Question: which of 13 crystals that contain sulfur has a longitudinal speed of sound of 4.93 km/s, within 0.06 km/s? We calculate the longitudinal speed of sound one candidate at a time, using LDA in CP2K. The table below shows the volume per atom for each candidate. These values come from earlier calculations.

```
candidate  structure  volume per atom (Å³)
Pb2TeS          R-3m                 28.07
Pb2SeS        P4/nmm                 25.76
SnPb3S4         Cmmm                 24.09
Ge2SeS          R-3m                 19.75
Zn4TeSe2S      I-42m                 22.24
InCuSeS         Pmm2                 21.92
Cd4TeSeS2         Pm                 27.21
Ge2TeS          R-3m                 21.83
CdCoSb2S2         Pm                 20.03
CuInS2         P-4m2                 20.31
CdZnS2          P3m1                 21.41
BiPTe2S          R3m                 25.99
GeSnSeS         P3m1                 23.49
```

The choice is guided by earlier results for crystals that contain sulfur. They show that a larger volume per atom mostly comes with a lower longitudinal speed of sound.

1. First up is Ge2TeS, with a longitudinal speed of sound of 4.79 km/s.
2. Below target. The next choice is CdZnS2, with a smaller volume per atom of 21.41 Å³. Its result is 4.73 km/s.
3. With CdZnS2, the value moved away from the target. This shows that the volume per atom is only a rough guide. Since the value is too low, we look for a smaller volume per atom. CuInS2 has 20.31 Å³. It gives 4.92 km/s.

The result is close enough to the target. So this crystal is the one we wanted.